**Adjusting the biaxial strain in the (10-10) plane to set the mean nearest-neighbour distance of Ga2SbAs (R3m)**

We determine, through calculations with PBEsol in VASP, the biaxial strain in the (10-10) plane at which the mean nearest-neighbour distance of Ga2SbAs (R3m) equals 2.5026 Å within 0.0020 Å. Because the runs could be performed only at -1, 0, +1 and +2 %, the search for the wanted value is restricted to these settings.

A first calculation at 0 % gives 2.5146 Å.

The value so far was too high. Because stretching a crystal usually moves its atoms apart, the next run used −1 %, which gave 2.5015 Å. The value is therefore acceptable, and the search concludes after two runs in total.